For ScHO2 (Cmc2_1), we search for the pressure that gives a lattice parameter b of 12.769 Å within 0.030 Å, calculating each setting with r2SCAN+rVV10 in VASP. Keep in mind that calculations are available only at 0, 2, 4 and 6 GPa, so the answer has to be one of these settings.

Starting at 4 GPa, we find 12.387 Å. So far the result is too low. Recall that pressure usually shortens the lattice parameters. Following that, we try 2 GPa next and obtain 12.567 Å. A straight line through the last two runs reaches the target at about -0.2 GPa. The nearest available setting is 0 GPa, which gives 12.776 Å. This meets the target of 12.769 Å within the tolerance, so no further runs are needed.